**A crystal with a given density among crystals of space group P-6m2**

We search 11 crystals of space group P-6m2 for a density of 10.386 g/cm³, within 0.300 g/cm³. Each candidate is calculated in turn with SevenNet-l3i5 in SevenNet 0.13.0.

For each candidate, the mean atomic mass is known in advance. The values are:

```
candidate  mean atomic mass (u)
Al5CuRu                    42.8
Mg14AlSb                   30.6
Rh6GePb                   112.2
InPS2                      52.5
EuAl9NiPd                  46.7
Zn2PH                      40.7
Fe2AsBr                    66.6
TaNb2N3                    68.1
KTiPBr2                    55.5
Mg14CdSb                   35.9
Nb4PC2S                    57.3
```

Among crystals of space group P-6m2, earlier results link a higher mean atomic mass to a higher density in most cases. We use this to choose.

The search begins with Mg14CdSb. The calculated density is 2.613 g/cm³. This is too low. A crystal with a higher mean atomic mass is next: Rh6GePb, with 112.2 u. It gives 12.113 g/cm³. This is too high. A crystal with a lower mean atomic mass is next: TaNb2N3, with 68.1 u. It gives 10.376 g/cm³. This meets the target of 10.386 g/cm³. The search ends here.